Among 17 crystals of three elements, we are looking for one with a maximum zone-centre phonon frequency without LO shift of 840 cm⁻¹, within 20 cm⁻¹. We compute the maximum zone-centre phonon frequency without LO shift for one crystal after another, using PET-MAD-S 1.6 in UPET. From earlier calculations, we already know the mean nearest-neighbour distance of each candidate:

```
candidate,structure,mean nearest-neighbour distance (Å)
InCu2Ag,F-43m,2.715
LiAl2Cu,P-3m1,2.473
Li6SeC,P-6m2,2.175
Cd6SeS5,P3m1,2.554
Ta3NbC4,R-3m,2.229
HfTiC,Cmmm,2.174
TaInS2,P6_3/mmc,2.556
HfTiGe2,P2_1/m,2.630
Ge2SnPb3,P3m1,2.773
TaVW2,Pmmm,2.737
Si3GeSn2,Imm2,2.501
KAlF4,I-4m2,1.868
PtRhMo2,P4mm,2.693
Si3GeC4,Pmm2,1.896
Li3SI,R3,2.516
Ag4AsCl,R-3m,2.669
Si4GeSn3,R3m,2.499
```

Earlier results give a useful rule for crystals of three elements: where the mean nearest-neighbour distance is larger, the maximum zone-centre phonon frequency without LO shift is mostly lower. We let this guide the choice. We start with LiAl2Cu, and its maximum zone-centre phonon frequency without LO shift comes out as 434 cm⁻¹. As the result falls short of the target, Si3GeC4, with a smaller mean nearest-neighbour distance of 1.896 Å, is calculated next and gives 842 cm⁻¹. That matches the target of 840 cm⁻¹, and we can stop after two runs.